### Which biaxial strain in the (001) plane brings GeO2 (rutile) to the target volume per atom?

The aim is to find the biaxial strain in the (001) plane at which GeO2 (rutile) reaches a volume per atom of 9.44 Å³, to within 0.03 Å³. We use PBEsol calculations, run in VASP. The settings we can compute are limited to -1.5, 0, +1.5 and +3 %.

The starting point is +3 %, with a result of 9.83 Å³. With the value too high at this point, the physics helps: stretching a crystal usually gives it more volume. Following that, the next setting is +1.5 %, which gave 9.63 Å³. Following a straight line through the last two runs, the target falls at about +0.1 %. So the next run is at 0 %, the nearest available setting, giving 9.43 Å³. That is within the tolerance, so the search stops here.

For reference, here are all the runs described above, in the order we made them.

| strain (%) | volume per atom (Å³) |
|---|---|
| 3 | 9.83 |
| 1.5 | 9.63 |
| 0 | 9.43 |